## Searching among crystals of space group P3m1 for a given longitudinal speed of sound

Which of 13 crystals of space group P3m1 has a longitudinal speed of sound of 3.9 km/s, within 0.1 km/s? To find out, the longitudinal speed of sound is calculated with MACE-MPA-0 in MACE for one candidate at a time. Each candidate has a mean nearest-neighbour distance known from earlier calculations. These values appear in the following table.

| candidate | mean nearest-neighbour distance (Å) |
|---|---|
| YAlAsN | 2.1440 |
| Hg4Te2SeS | 2.7403 |
| MgHgTeSe | 2.6922 |
| Mn2BeSeS2 | 2.2701 |
| FeMoSbP | 2.4196 |
| HfW5CN5 | 2.1872 |
| ZnHg3Se2S2 | 2.5601 |
| Co2Ir | 2.5201 |
| Mg3HgSe2S2 | 2.5399 |
| Co3Ni2Pd | 2.4756 |
| LiCrAsI | 2.6958 |
| LiCrAsBr | 2.6158 |
| TaNbVC3 | 2.1775 |

Earlier results for crystals of space group P3m1 show that those with a larger mean nearest-neighbour distance mostly have a lower longitudinal speed of sound. This trend guides the choice of candidates.

We begin with TaNbVC3, which gives 7.8 km/s.

Being too high, the value points to a larger mean nearest-neighbour distance. Accordingly, Hg4Te2SeS (2.7403 Å) is calculated next, giving 2.8 km/s.

A straight line through the last two results puts the target at a mean nearest-neighbour distance of about 2.6165 Å. Of the crystals left, LiCrAsBr comes nearest, at 2.6158 Å, and gives 3.9 km/s.

Since this falls within the tolerance, the search is complete and this crystal is the answer.